Our target is a volume per atom of 12.8 Å³ for K2TaNbO6 (R3m), with a tolerance of 0.1 Å³. The quantity to vary is the biaxial strain in the (0001) plane. Calculations are done with PET-OMAD-S in UPET. Only the settings 0, +1.5, +3 and +4.5 % are available for the calculations.

Step 1: run at +1.5 %. The value is 13.0 Å³. Physics helps here: stretching a crystal usually gives it more volume. The current value is too high. So we move to 0 %. Its result is 12.7 Å³. The tolerance is met. The search took two runs.